Target: a volume per atom of 23.44 Å³, with a tolerance of 0.50 Å³, from a pool of 14 crystals that contain silicon. We calculate candidates one by one with PBE in VASP. For all candidates the mean atomic mass is known in advance:

```
candidate  structure  mean atomic mass (u)
SiN             Pnnm                  21.0
Y3Si2F          R-3m                  57.0
Si3F2           Fmmm                  24.5
Ni3PtSi4        P4mm                  60.4
SiGe5          P-3m1                  65.2
Si3Br         P4/mmm                  41.0
HfSi2           Imma                  78.2
Si3C4           P4mm                  18.9
Co3Si2         P-3m1                  46.6
SiPbAs        P4/nmm                 103.4
SiC5           P-6m2                  14.7
AlSi2B         P-6m2                  23.5
WSi4B          F-43m                  51.2
HfIn4SiO6         C2                  63.5
```

For crystals that contain silicon, earlier results point to a pattern: when the mean atomic mass is higher, the volume per atom is mostly larger as well. We choose candidates with that in mind.

First up is SiC5, which gives 7.32 Å³. That is too low, so the next pick has a higher mean atomic mass: HfSi2, at 78.2 u. It gives 16.21 Å³. Since that is too low, we choose SiPbAs, with a higher mean atomic mass of 103.4 u, and obtain 23.37 Å³. This is the crystal we were after, found after three runs.